## Adjusting share of Zr replaced by Ta to reach a target distance to the site's neighbours for Zr5Te4 (I4/m)

Goal: a distance to the site's neighbours of 3.113 Å for Zr5Te4 (I4/m), within 0.002 Å, by adjusting the share of Zr replaced by Ta. All runs use PBEsol in the unnamed code. The workflow only runs at a fixed set of settings, so I can choose among 0, 4, 6.67 and 10 % and no other values.

Starting at 10 %, I get 3.072 Å.
Run one was made at the extreme setting and fell short of the target. With the remaining settings all on one side, 4 % came next. Its result was 3.076 Å.
The last step went the right way but not far enough, so I run further on at 0 %. It gives 3.114 Å.
The search is complete after three runs, as the result falls within the tolerance.
If I interpolate between the runs, exactly 3.113 Å corresponds to roughly 0.11 %.